Which of 13 crystals that contain gallium comes to a band gap of 1.41 eV, give or take 0.10 eV? To find out, AM05 calculations in SIESTA are run for one candidate at a time. The crystal structures used here had been relaxed beforehand with PBEsol.

The candidates are listed below together with their known mean atomic mass.

```
candidate   structure  mean atomic mass (u)
Sc3GaPb         Pm-3m                    82
HfMnGa2          Cmmm                    93
GaAl3N4         I-42m                    26
MgGa4CdO8       F-43m                    39
Ga6Sb5As         P3m1                    92
Nb2GaC       P6_3/mmc                    67
Al5GaP6          P31m                    33
Ga3AlN4          P3m1                    37
ScAlGaInO6         R3                    35
Ga2InSb2As       P3m1                    95
AlGa2InO6          R3                    38
GaIn5N6          P3m1                    61
Al2GaP2N         Imm2                    33
```

Within crystals that contain gallium, previous results suggest that a higher mean atomic mass usually comes with a smaller band gap, so the mean atomic mass serves as a guide. Starting with Ga2InSb2As, the calculation gives 0.00 eV. That is too low, so a crystal with a lower mean atomic mass is chosen next: Nb2GaC, whose mean atomic mass is 67 u. It gives 0.00 eV. To bring the result up, a crystal with a lower mean atomic mass is needed, and MgGa4CdO8, with a mean atomic mass of 39 u, gives 2.34 eV. As the result is too high, the search moves to a higher mean atomic mass and takes GaIn5N6 (61 u), which comes out at 0.00 eV. The search ends here without a match. Taken together, the results so far and the rule that guided the search place the mean atomic mass of the wanted crystal between 39 u and 61 u, yet none of the untried candidates falls in that range. The closest value found was that of MgGa4CdO8, at 2.34 eV.